At what strain along [010] under uniaxial stress does As2Se3 (C2/m) have a mean nearest-neighbour distance of 2.463 Å, within 0.001 Å? This is determined by calculation, using HSE06+D3 in VASP 6.6.1. Only the settings -2, -1, 0, +1 and +2 % are available for calculation.

The first run, at +1 %, gives 2.460 Å. The value so far is too low. Since stretching a crystal usually moves its atoms apart, the next setting is +2 %, on the side this indicates. It gives 2.463 Å. This meets the target of 2.463 Å within tolerance. The search is complete after two runs.